This search varies the biaxial strain in the (001) plane for SiGe5N8 (F-43m). The target mean nearest-neighbour distance is 1.8545 Å, within 0.0010 Å. Each run is a calculation with PBEsol in Quantum ESPRESSO. The available settings are -3, -2, -1 and 0 %. No other setting can be run.

The first run, at 0 %, gives 1.8835 Å. The value so far is too high. Since stretching a crystal usually moves its atoms apart, the next setting is -1 %. It gives 1.8736 Å. A straight line through the last two runs reaches the target at about -2.9 %. The nearest available setting is -3 %. It gives 1.8544 Å. The target 1.8545 Å is met within the tolerance. The search ends here.